# Searching among crystals that contain cadmium for a wanted density of states near the Fermi level

Out of 15 crystals that contain cadmium, we look for a crystal whose density of states near the Fermi level comes to 0.252 states/eV per atom, allowing 0.030 states/eV per atom. Its density of states near the Fermi level is computed candidate by candidate with revTPSS in VASP. We already have the mean atomic mass for all candidates, and it is listed below.

```
candidate     structure  mean atomic mass (u)
CdAgSb     half-Heusler                114.01
Na6CdSn2           C2/m                 54.20
CdBi2            P6/mmm                176.79
Cd3Te2Se          P-3m1                111.90
CdGeN2             R-3m                 53.26
CdSe          rock salt                 95.69
CdPb            WC type                159.81
ScCdAg2         Heusler                 93.28
CdSnAs2            R-3m                 95.24
CdSiN2             R-3m                 42.13
Cd2Ge      antifluorite                 99.15
MgCdB2C2           Pmm2                 30.39
CdTe          rock salt                120.00
LaCd          CsCl type                125.66
CdNiPt2            C2/m                140.32
```

Earlier results for crystals that contain cadmium show that those with a higher mean atomic mass mostly have a higher density of states near the Fermi level as well. This trend guides the choice of which candidate to try next.

Our first calculation is for CdTe, and it returns a density of states near the Fermi level of 0.387 states/eV per atom.

That result is too high, so a crystal with a lower mean atomic mass comes next: Cd2Ge, whose mean atomic mass is 99.15 u. It gives 0.232 states/eV per atom.

With that, the search is over, since this crystal matches the target within the tolerance after two runs.